The task is to find, among 12 films with (11-20) faces that contain nitrogen, a crystal whose minimum direct gap is 1.723 eV. A deviation of 0.060 eV is allowed. The calculations use r2SCAN in VASP, one crystal after another. Each candidate's mean nearest-neighbour distance is known from earlier calculations and is shown in the table.

| candidate | crystal structure | film | mean nearest-neighbour distance (Å) |
|---|---|---|---|
| CdSiSbN(11-20) | P3m1 | 5.9 Å | 2.0202 |
| CaCN2(11-20) | R-3m | 3.7 Å | 1.4942 |
| Ga2AsN(11-20) | R3m | 5.4 Å | 2.0400 |
| ZnSiN2(11-20) | P3m1 | 4.6 Å | 1.7480 |
| B2PN(11-20) | R3m | 8.7 Å | 1.6326 |
| ScAlN2(11-20) | P3m1 | 5.0 Å | 1.8894 |
| Al2PN(11-20) | R3m | 5.2 Å | 1.9610 |
| AlGaAsN(11-20) | R3m | 7.1 Å | 2.0011 |
| AlBPN(11-20) | P3m1 | 7.9 Å | 1.7087 |
| AlBSbN(11-20) | P3m1 | 3.4 Å | 1.7186 |
| Sc3AlN4(11-20) | R-3m | 7.8 Å | 2.0760 |
| Al4PN3(11-20) | P3m1 | 8.2 Å | 1.9005 |

To choose, we look at earlier results for films with (11-20) faces that contain nitrogen. There, a smaller minimum direct gap mostly goes with a larger mean nearest-neighbour distance.

For AlBPN(11-20), the first candidate, we get 2.095 eV. The value is above the target. The next candidate should have a larger mean nearest-neighbour distance. We take ZnSiN2(11-20), whose mean nearest-neighbour distance is 1.7480 Å. The result is 1.438 eV. A linear estimate from the last two results gives a mean nearest-neighbour distance of about 1.7310 Å. Among the crystals left, AlBSbN(11-20) is nearest, at 1.7186 Å. There we get 2.027 eV. The results so far and the search rule place the wanted mean nearest-neighbour distance between 1.7186 Å and 1.7480 Å. None of the untried candidates has a mean nearest-neighbour distance in that range. The closest result was that of ZnSiN2(11-20), at 1.438 eV. The search ends here after three runs.